We looked for the shear strain between [11-20] and [1-100] that brings the mean nearest-neighbour distance of CdTe (wurtzite) to 2.835 Å (tolerance 0.001 Å), calculating with HSE06 in the unnamed code. Only 0, +1.5, +3 and +4.5 % can be used as settings for the runs.

Starting at 0 %, we obtain 2.842 Å. Starting from an extreme setting gave a value above the target. That leaves only the settings on one side, and +3 % comes next, at 2.835 Å. Close enough to 2.835 Å, so the search is complete.